We want to find the strain along [0001] under uniaxial stress at which the mean nearest-neighbour distance of GaN (wurtzite) comes to 1.9555 Å, to within 0.0010 Å, and use PET-OMat-S calculations in UPET for this purpose. Runs exist for -3, -2, -1 and 0 % and for no other settings, so the question has to be answered on this grid.

A first calculation at -3 % yields 1.9474 Å. As stretching a crystal usually moves its atoms apart, and the present value is too low, the search moves towards -1 %. With this setting we obtain 1.9646 Å. The linear estimate from the last two runs is about -2.1 %. The nearest available setting is -2 %, and there the value is 1.9554 Å. The result therefore meets the target of 1.9555 Å within the tolerance, and we end the search.